Our question: among 9 crystals that contain nickel, which one has a density of 5.2 g/cm³, to within 0.2 g/cm³? Each candidate is calculated separately with MS2 in VASP 6.6.1. Here is the mean atomic mass of each candidate, known before the search begins.

| candidate | structure | mean atomic mass (u) |
|---|---|---|
| CoNi2RuSi8 | P2/m | 41.8 |
| Ni5CuSn6 | P-3m1 | 89.1 |
| Ni2RuPb | Heusler | 106.4 |
| AlNi | CsCl type | 42.8 |
| ZnNi | P4/mmm | 62.0 |
| TiAl3Ni2 | P4/mmm | 41.0 |
| Al5NiCuPt2 | P3m1 | 71.9 |
| FeNi | R-3m | 57.3 |
| K2NiF6 | Fm-3m | 27.9 |

Earlier results tell us something helpful about crystals that contain nickel: those with a higher mean atomic mass mostly have a higher density. We let this guide the search.

To begin, we take K2NiF6, which gives 3.2 g/cm³.

Since the value falls short, we look for a higher mean atomic mass. AlNi has 42.8 u, and its result is 6.1 g/cm³.

From a linear estimate through the last two points, the target lay near a mean atomic mass of 38.2 u. The nearest candidate left was TiAl3Ni2, with 41.0 u. Its result was 5.2 g/cm³.

This crystal matches the target closely enough, and the search is complete.